Search over biaxial strain in the (001) plane for the in-plane stress of Si2GeSn (P-4m2)

Sought: the biaxial strain in the (001) plane that gives Si2GeSn (P-4m2) an in-plane stress of 2.250 GPa ± 0.200 GPa. Method: WC. Program: SIESTA 5.4.2. Calculations are available only at -2, -1, +1 and +2 %.

The first run, at −1 %, gives −1.254 GPa. It is known that more stretching needs more tensile stress. As the value so far is too low, the search continued with +2 %. The result was 2.182 GPa. This satisfies the tolerance for the target value 2.250 GPa, and the search ends after two runs.